# Which of the sulfur-doped crystals reaches the wanted substitution energy

This section follows a search through 9 sulfur-doped crystals for a substitution energy of 0.84 eV, with a tolerance of 0.10 eV, where each candidate was calculated in turn with r2SCAN in the unnamed plane-wave code.

Previous calculations supply the change in volume per atom for all candidates, listed in the table that follows.

| candidate | crystal structure | defect | change in volume (%) |
|---|---|---|---|
| TiZn3AgP4 | P-43m | S-doped, cell of 36 atoms | 0.1 |
| Cu2GeSe3 | Imm2 | S-doped, cell of 30 atoms | -1.1 |
| Zr6CN3 | R3 | S-doped, cell of 30 atoms | 2.8 |
| LiF | rock salt | S-doped, cell of 54 atoms | 5.5 |
| Sc4AlN5 | I4/m | S-doped, cell of 30 atoms | 3.7 |
| Zr3NbN4 | Cmmm | S-doped, cell of 32 atoms | 3.3 |
| ScAlGa4N6 | Cm | S-doped, cell of 36 atoms | 3.8 |
| Cu2GeO4 | I4_1/amd | S-doped, cell of 28 atoms | 6.2 |
| TiC | rock salt | S-doped, cell of 54 atoms | 1.7 |

For sulfur-doped crystals, previous results indicate that the substitution energy is mostly higher when the change in volume per atom is larger, and the search made use of this.

The first calculation, for S-doped TiC, gives a substitution energy of -0.42 eV. Being too low, the result leads to S-doped Zr6CN3, a candidate with a larger change in volume per atom of 2.8 %. Its calculation gives 0.78 eV. This crystal meets the target within the tolerance and ends the search.